The aim was to find the biaxial strain in the (0001) plane at which the strain normal to the plane of AlCo (R-3m) reached −1.09 %, within 0.10 %. Calculations with MACE-MPA-0 in MACE 0.3.16 were used. Runs were possible only at -2, -1, +1 and +2 %.

The search started at −1 %, which gave 0.54 %. It is known that a crystal that is stretched in a plane usually gets thinner across it. Because the current value was too high, +2 % was chosen next. It gave −1.15 %.

This was close enough to −1.09 % to end the search. In total it took two runs. By interpolation, the exact target of −1.09 % lay at about +1.89 %.